# A target density among crystals of space group P4/nmm

We search 10 crystals of space group P4/nmm for a density of 11.7 g/cm³, within 0.3 g/cm³, calculating one candidate after another with PBEsol in the unnamed plane-wave code. Listed below is the known mean atomic mass for each of the candidates.

```
candidate	mean atomic mass (u)
BaMgSi	63.2
YPt2Ge2	124.9
Ti2CN	30.4
YInPt2Bi	160.6
Sr2FeCuSO3	46.8
YFeSi	57.6
HfAg	143.2
NiAg2Sn	98.3
ZrTiCu	67.5
MgMnGe	50.6
```

Earlier results for crystals of space group P4/nmm show that those with a higher mean atomic mass mostly have a higher density. We use this to choose the next candidate.

For NiAg2Sn, the first candidate, the density is 10.1 g/cm³. Since that is too low, we choose YPt2Ge2, with a higher mean atomic mass of 124.9 u, and obtain 11.4 g/cm³. So this crystal is the one we were looking for.